The transverse strain of Cu2GeSe3 (Cc) should come to −0.153 %, within 0.030 %. The question is which strain along [100] under uniaxial stress achieves this, and PET-OMat-S calculations in UPET 0.3.1 settle it. The calculations could be run only at -1, -0.5, +0.5 and +1 %.

The first run, at −1 %, gives 0.305 %. The value stands too high at this point. Because a crystal that is stretched in one direction usually shrinks across it, the right move is clear. The search goes to −0.5 %. There it finds 0.157 %. Following a straight line through the last two points leads to about +0.55 %. The nearest setting on offer is +0.5 %, and it yields −0.138 %. That is within the tolerance, so the search ends here.

All of the calculations described so far appear below. They are listed in the order they were run.

```
strain (%)	transverse strain (%)
-1	0.305
-0.5	0.157
0.5	-0.138
```